### Targeting a given mean nearest-neighbour distance within crystals of space group R-3m that contain platinum

The search covers 12 crystals of space group R-3m that contain platinum, looking for a mean nearest-neighbour distance of 2.6025 Å with a tolerance of 0.0200 Å. Each candidate is calculated separately with PBEsol in GPAW. The mean atomic mass of each candidate is already known and listed below.

| candidate | mean atomic mass (u) |
|---|---|
| MgPt | 109.69 |
| Co3PtSnS2 | 79.24 |
| PtGeO2 | 74.93 |
| ZnPt | 130.23 |
| In4AuPt | 141.89 |
| RbPt2S3 | 95.30 |
| AuPt | 196.03 |
| PdPt | 150.75 |
| NiPt | 126.89 |
| La2AlPt3 | 148.34 |
| Nb7Pt6 | 140.06 |
| NaPt2S3 | 84.89 |

Earlier results for crystals of space group R-3m that contain platinum show that those with a higher mean atomic mass mostly have a larger mean nearest-neighbour distance, and this guides the choice of candidates.

1. In4AuPt comes first and gives 2.7520 Å.
2. This is too high, so a crystal with a lower mean atomic mass is next: NiPt, with 126.89 u. It gives 2.6052 Å.

This is the crystal that matches 2.6025 Å, found after two runs.